To find the number of layers that brings the minimum direct gap of SnSeS (P3m1) to 1.158 eV (tolerance 0.040 eV), we ran a series of PBE+D3(BJ) calculations in Quantum ESPRESSO. Within this study, runs can be made at 1, 2, 3 and 5 layers and at no other setting.

At 5 layers, the initial calculation yields 0.633 eV. 2 layers was tried next, because the first run, made at the end of the range of settings, gave a value that was too low and left candidates on one side only. It gave 1.176 eV. This lies within the tolerance, and the search for 1.158 eV ended after two runs.